Using PET-OMat-S as run in UPET 0.3.1, calculations are performed for TaNbN2 (P-6m2) at several values of the biaxial strain in the (10-10) plane until its volume per atom lies within 0.03 Å³ of 11.19 Å³. Only the settings 0, +1.2, +2.4 and +3.6 % are available for the runs.

Starting at 0 %, the calculation returns 10.84 Å³. So far the value is too low. Since stretching a crystal usually gives it more volume, the next setting should lie on the side that corrects this, and +2.4 % was chosen. It gave 11.17 Å³. This result lies close enough to the target, so no further runs are needed.